The volume per atom across crystals that contain phosphorus and how to locate a target value

The task is to find, among 13 crystals that contain phosphorus, one whose volume per atom is 35.263 Å³ to within 0.500 Å³. Each candidate is calculated in turn with r2SCAN in VASP. Here are the candidates together with their known mean atomic mass.

| candidate | mean atomic mass (u) |
|---|---|
| In4Sb2AsP (I-4) | 101.1 |
| Al2GaInP4 (P-4m2) | 45.3 |
| Ga2BSbP2 (I-4m2) | 55.7 |
| K2AgP (Cmcm) | 54.3 |
| Al2SbP (Cm) | 51.7 |
| GaInAsP (Pmn2_1) | 72.6 |
| Ag5PS4 (Cmc2_1) | 69.9 |
| GaB2P3 (Imm2) | 30.7 |
| Al2SbP (P3m1) | 51.7 |
| Al2GaIn5Sb2P6 (Fmm2) | 70.4 |
| Al3As2P (Cmc2_1) | 43.6 |
| Ba4BiPO (I4mm) | 115.0 |
| Ga4SbAs2P (P-42m) | 72.7 |

We can use what is known about crystals that contain phosphorus. In earlier results, those with a higher mean atomic mass mostly had a larger volume per atom, and we choose the next candidate accordingly.

We start with Al3As2P. Its volume per atom is 22.035 Å³. Too low. We therefore choose Ba4BiPO, with a higher mean atomic mass of 115.0 u, and obtain 35.132 Å³. This result agrees with 35.263 Å³ within the tolerance, and the search ends with this crystal after two runs.